**The volume per atom of WSe2 (P6_3/mmc) and the strain along [0001] under uniaxial stress needed to hit the target**

The question was what strain along [0001] under uniaxial stress brings the volume per atom of WSe2 (P6_3/mmc) to 18.903 Å³, give or take 0.030 Å³. I searched for the answer with LDA in SIESTA. The settings available to me are -4.5, -3, -1.5 and 0 %, and nothing in between.

At 0 %, the first result was 19.562 Å³. The last result was too high, and since stretching a crystal usually gives it more volume, -1.5 % was the sensible next setting. That run gave 19.322 Å³.

A linear estimate from the two latest runs gives about -4.1 %. The nearest available setting is -4.5 %, and there the result was 18.885 Å³. That meets the target: at -4.5 % the value is 18.885 Å³. It took three runs in all.